The question is at which pressure the Debye temperature of MgS (rock salt) reaches 650 K, within 5 K. Calculations with PBEsol in VASP 6.6.1 answer it. Runs are possible only at the following settings: 0, 5, 10 and 15 GPa.

The first setting is 5 GPa. It yields 616 K.

The value falls short of the target. One result does not fix the direction. A second run at 15 GPa yields 675 K.

The last two results define a straight line. It meets the target near 10.8 GPa. The next run is at 10 GPa, the nearest available setting, and gives 647 K.

The target of 650 K is met within the tolerance. The search stops here.